Target: a film height of 2.626 Å (tolerance 0.007 Å) for TiSeS (single layer), to be reached by adjusting the biaxial strain in its plane. Method GFN1-xTB, code tblite 0.8.0. No settings other than -2.4, -1.2, 0, +1.2 and +2.4 % can be run.

The first run, at 0 %, gives 2.693 Å. Too high. To find the direction, a second run follows at +1.2 %, giving 2.660 Å. A straight line through the last two runs reaches the target at about +2.4 %. The nearest available setting is +2.4 %, which gives 2.627 Å. This matches the target within tolerance. Three runs in total.